A survey of crystals that contain aluminium in search of a wanted band gap

Which of 13 crystals that contain aluminium has a band gap of 2.69 eV, within 0.10 eV? We answer this by calculating candidates one by one with HSE06@PBE in GPAW. The geometries used here come from an earlier relaxation with PBEsol.

We already know the mean atomic mass of every candidate, as the table below shows.

```
candidate,structure,mean atomic mass (u)
LaAl2Ga5O12,R3,36.7
Al3P2N,Imm2,26.2
Al5Sb3As2,Imm2,65.0
AlGaB2N4,P3m1,21.8
Al3Ga2P4N,Cm,35.8
AlGa6InN8,Pm,42.0
AlGa3In2N6,P3m1,45.8
InAlN2,Pna2_1,42.5
Al2Ga3InN6,Cm,38.5
ZrZnAl2N4,Pm,33.3
Al3InO6,R32,29.2
Al2SbAs,P3m1,62.7
AlGaIn2Sb4,Pmm2,101.7
```

The choice is guided by a trend seen in earlier results for crystals that contain aluminium: a higher mean atomic mass mostly comes with a smaller band gap.

For AlGa3In2N6, the first candidate, the result is 1.62 eV. The value lies below the target, so the next candidate should have a lower mean atomic mass. We choose Al3InO6 (29.2 u) and obtain 5.48 eV. From a linear estimate based on the last two candidates, a mean atomic mass of about 41.2 u should meet the target. The nearest remaining crystal is AlGa6InN8, with 42.0 u, and its result is 2.72 eV. This crystal is the one we were looking for, found after three runs.